The task is to find the pressure at which In2CuSn (C2/m) has a lattice parameter c of 9.434 Å, within 0.003 Å. Calculations with PBEsol in GPAW provide the answer. You can run the calculation only at 0, 0.5, 1, 1.5 and 2 GPa.

The search begins at 0 GPa, which gives 9.498 Å. The current value is too high. From physics we know that pressure usually shortens the lattice parameters, so 0.5 GPa is the sensible next choice. It yields 9.483 Å.

A straight line through the last two runs reaches the target at about 2.13 GPa. The nearest available setting is 2 GPa, which gives 9.436 Å. That meets the target within the tolerance. The search ends here, after three runs.

Here are all the runs so far, listed in the order in which they were done.

```
pressure (GPa),c (Å)
0,9.498
0.5,9.483
2,9.436
```